**Screening crystals of two elements for a desired volume per atom**

Which of 14 crystals of two elements has a volume per atom of 32.3 Å³, within 0.8 Å³? The volume per atom is calculated with PBE in VASP, one candidate at a time. For all candidates the mean atomic mass is known in advance, as listed here.

```
candidate,mean atomic mass (u)
Sr2C (antifluorite),62.42
CaB6 (Pmmm),14.99
In6O (P4/mmm),100.70
Ti2B (P6/mmm),35.51
AgAs (P6_3/mmc),91.40
BaBi (R-3m),173.16
LiH2 (I4/m),2.99
PbO3 (Fm-3m),63.80
Pb8H (P-3m1),184.29
MgGe2 (R-3m),56.52
La3Zr (Fm-3m),126.99
Cd2C (antifluorite),78.94
CuO (WC type),39.77
InCd2 (rutile),113.21
```

For crystals of two elements, previous results indicate that the volume per atom is mostly larger where the mean atomic mass is higher. Candidates are chosen accordingly.

The search begins with In6O. Its volume per atom is calculated as 24.7 Å³.

The result falls short of the target, so the search turns to a higher mean atomic mass. With La3Zr, whose mean atomic mass is 126.99 u, the value is 32.3 Å³.

The crystal therefore meets the requirement, and the search stops after two runs.